## Picking a crystal by its c-axis product of resistivity and mean free path: a look at crystals of two elements

Among 9 crystals of two elements, we calculate the c-axis product of resistivity and mean free path of one candidate at a time with PBE+D3(BJ) in VASP, looking for one within 5.00 ×10⁻¹⁶ Ω m² of 36.87 ×10⁻¹⁶ Ω m². Earlier calculations already give the Fermi velocity of each candidate, as listed below.

| candidate | mean Fermi velocity (×10⁵ m/s) |
|---|---|
| CaSi2 (R-3m) | 4.05 |
| CoS (P4/nmm) | 3.05 |
| NbTe2 (R3m) | 2.53 |
| VSe2 (R3m) | 2.23 |
| Ca2P (R-3m) | 2.76 |
| NbO2 (R3m) | 2.24 |
| MoCl (R-3m) | 2.37 |
| FeS (P4/nmm) | 3.11 |
| TaSe2 (CdI2 type) | 5.71 |

Earlier results for crystals of two elements offer a useful guide: those with a higher Fermi velocity mostly have a smaller c-axis product of resistivity and mean free path. Our first calculation, for MoCl, gives 69.93 ×10⁻¹⁶ Ω m². The result is above the target, so we turn to a crystal with a higher Fermi velocity, namely Ca2P (2.76 ×10⁵ m/s), which gives 33.72 ×10⁻¹⁶ Ω m². This is the crystal we were looking for.